## Selecting a crystal by band gap from a set of crystals that contain titanium

In this exercise we search among 14 crystals that contain titanium for one whose band gap is 1.2 eV within 0.1 eV. Each candidate is calculated in turn with AM05 in ABINIT. The crystal structures used here had been relaxed beforehand with another method, PBE. We begin with the mean atomic mass, already known for each candidate and collected in the table.

| candidate | structure | mean atomic mass (u) |
|---|---|---|
| CaTi2PbO6 | P4/mmm | 44 |
| ZrTiPb2O6 | P4/mmm | 65 |
| TiO2 | I4_1/amd | 27 |
| TiO2 | P3_121 | 27 |
| Ca2ZrTiO6 | P4/mmm | 32 |
| BaTiO3 | cubic perovskite | 47 |
| SrTiO3 | cubic perovskite | 37 |
| TiSiO4 | Cmmm | 23 |
| Ti2PBr | P-6m2 | 52 |
| TiGa2Ag | Heusler | 74 |
| Ti4SN4O | Cm | 30 |
| TiCu2Ag | Heusler | 71 |
| ZrTiSi2O8 | P1 | 27 |
| Sr2HfTiO6 | P4/mmm | 50 |

For crystals that contain titanium, earlier results indicate that mean atomic mass and band gap mostly run against each other. A higher mean atomic mass tends to mean a smaller value of band gap, and we let this steer the search.

Beginning with CaTi2PbO6, we find 1.9 eV. Since the result is too high, we choose Sr2HfTiO6, whose mean atomic mass of 50 u is higher. The calculation gives 1.8 eV. We are above the target and therefore move to a higher mean atomic mass. For ZrTiPb2O6, at 65 u, we find 1.7 eV. This is too high, so we turn to a crystal with a higher mean atomic mass: TiGa2Ag, whose mean atomic mass is 74 u. It gives 0.0 eV. A straight line through the last two results puts the target at a mean atomic mass of about 68 u. Of the candidates left, TiCu2Ag comes nearest with 71 u, and it gives 0.0 eV. We now check whether any candidate remains worth computing. The results collected so far, interpreted through the rule that guided the search, indicate that the wanted crystal has a mean atomic mass between 65 u and 71 u. Among the untried candidates there is none with a mean atomic mass in that range, so the search for 1.2 eV ends here after five runs. The closest value we reached was 1.7 eV, belonging to ZrTiPb2O6.